# Finding the pressure at which ReMo3S8 (P-6m2) reaches a target density

This section seeks the pressure that brings the density of ReMo3S8 (P-6m2) to 5.921 g/cm³, within 0.030 g/cm³. The calculations are done with r2SCAN+D3(BJ)-ATM in the unnamed plane-wave code. Only the settings 0, 1.5, 3 and 6 GPa were available for the runs.

First, 6 GPa is tried, giving 6.150 g/cm³. It is known that pressure raises the density. With the present value too high, the next run therefore uses 1.5 GPa, which yields 5.776 g/cm³. Linear estimation from the last two runs gives about 3.2 GPa. Of the available settings, 3 GPa lies nearest, and it yields 5.920 g/cm³. Here the tolerance is met, and the search stops after three runs in total.